Which of these 11 films that contain phosphorus has an electron affinity of 5.03 eV, to within 0.03 eV? We work through them one at a time with r2SCAN+D4 in the unnamed plane-wave code.

For each candidate, the mean nearest-neighbour distance is known from earlier calculations and is given in the following table.

```
candidate,crystal structure,film,mean nearest-neighbour distance (Å)
In5Sb2P3(11-20),R3m,4.3 Å,2.5802
Cd2PCl(11-20),R3m,6.5 Å,2.4632
Ga5AsP3N(100),Imm2,3.8 Å,2.1737
AlP(10-10),wurtzite,13.4 Å,2.3258
Ga2PN(11-20),P3m1,7.0 Å,1.9933
AlGaIn2P4(010),Cm,10.0 Å,2.3903
In3P2N(11-20),P3m1,5.9 Å,2.3176
Ba2Sr2P2O(100),I4/mmm,12.1 Å,2.7605
GaAlP2(11-20),P3m1,11.7 Å,2.3274
AlGaAsP(010),Cm,11.8 Å,2.3619
BP(110),zinc blende,9.6 Å,1.9242
```

Earlier results tell us that for films that contain phosphorus, the electron affinity is mostly smaller when the mean nearest-neighbour distance is larger. That guides the choice here.

The first candidate is AlGaAsP(010). Its electron affinity comes out as 4.20 eV. The result is below the target. We move to a smaller mean nearest-neighbour distance and pick Ga5AsP3N(100) (2.1737 Å), which gives 4.26 eV. Since we fell short, we look for a smaller mean nearest-neighbour distance. BP(110), at 1.9242 Å, gives 5.04 eV. This is within the tolerance, so the search ends with this crystal after three runs.